Which of 10 crystals that contain fluorine has a band gap of 5.90 eV, within 0.20 eV? To find out, I calculated the band gap with LDA in Elk 10.4.9 for one candidate after another. The structures used here had already been relaxed with PBE.

Here are the candidates with their mean atomic mass, which I had before the search.

```json
[
  {"candidate": "KMgF3", "structure": "cubic perovskite", "mean atomic mass (u)": 24.08},
  {"candidate": "YF3", "structure": "ReO3 type", "mean atomic mass (u)": 36.48},
  {"candidate": "CsAgF2", "structure": "R-3m", "mean atomic mass (u)": 69.69},
  {"candidate": "ScF3", "structure": "ReO3 type", "mean atomic mass (u)": 25.49},
  {"candidate": "CsPbF3", "structure": "cubic perovskite", "mean atomic mass (u)": 79.42},
  {"candidate": "Cs2SrPbF6", "structure": "Fm-3m", "mean atomic mass (u)": 67.46},
  {"candidate": "MgF2", "structure": "P4_2/mnm", "mean atomic mass (u)": 20.77},
  {"candidate": "Ca3MgF8", "structure": "Cmmm", "mean atomic mass (u)": 24.71},
  {"candidate": "CsRbClF", "structure": "P4mm", "mean atomic mass (u)": 68.21},
  {"candidate": "CdF2", "structure": "P4_2/mnm", "mean atomic mass (u)": 50.14}
]
```

In my earlier results for crystals that contain fluorine, those with a higher mean atomic mass mostly have a smaller band gap. I used this to guide the choice, but only within crystals that contain fluorine. The search began with Ca3MgF8, which gave a band gap of 6.17 eV. Since the result was too high, the next candidate needed a higher mean atomic mass. I chose ScF3, with 25.49 u, and got 5.98 eV. Since this result is within the tolerance, I stopped here. This is the crystal the search was for.